# Strain along [0001] under uniaxial stress required for a target volume per atom in MnS (NiAs type)

This memo describes a search for the strain along [0001] under uniaxial stress at which MnS (NiAs type) has a volume per atom of 15.973 Å³, within 0.020 Å³. Each run is a calculation with PBE in the unnamed code. Only the settings -3.6, -2.4, -1.2 and 0 % can be used for the calculations.

The search begins at -3.6 %. The result is 15.808 Å³. The value so far is too low. Since stretching a crystal usually gives it more volume, the next run moves to -2.4 %, which gives 15.911 Å³. From the last two runs, a linear estimate places the target near -1.7 %. The run at -1.2 %, the nearest available setting, gives 16.018 Å³. The target of 15.973 Å³ falls between the results of neighbouring settings -2.4 % and -1.2 %. Neither of these is within the tolerance, and there is no setting in between, so the search stops here. The closer of the two is -1.2 %, with 16.018 Å³. On a straight line between the two results, 15.973 Å³ would be reached at about -1.7 %.